Here we search for the pressure that gives NaBiO3 (R-3) a volume per atom of 13.451 Å³, within 0.050 Å³, using PET-MAD-S 1.6 in UPET. The choice is limited to 0, 1.5, 3, 4.5 and 6 GPa, the only settings at which runs can be made.

The search begins at 0 GPa, which gives 14.292 Å³. Because pressure lowers the volume per atom, a value that is too high points to 1.5 GPa. That run gives 13.968 Å³. From the last two runs, a linear estimate puts the target at about 3.9 GPa. At 4.5 GPa, the nearest available setting, the result is 13.425 Å³. The result is within the tolerance, so no more runs are needed. The search took three runs.